Target: a band gap of 2.017 eV for NbInO4 (Cmmm), to within 0.010 eV, by varying the biaxial strain in the (010) plane. Calculations were done with PBE in GPAW 26.7.0. Before the calculations, the structures were relaxed using PBEsol. The settings open to us are limited to 0, +1.2, +2.4 and +3.6 %.

At 0 % the result is 2.098 eV. Starting from an extreme setting gave a value above the target. That leaves only the settings on one side, and +2.4 % comes next, at 1.938 eV.

A straight line through the last two runs reaches the target at about +1.2 %. The nearest available setting is +1.2 %, which gives 2.019 eV. That meets the tolerance, and the search finishes after three runs.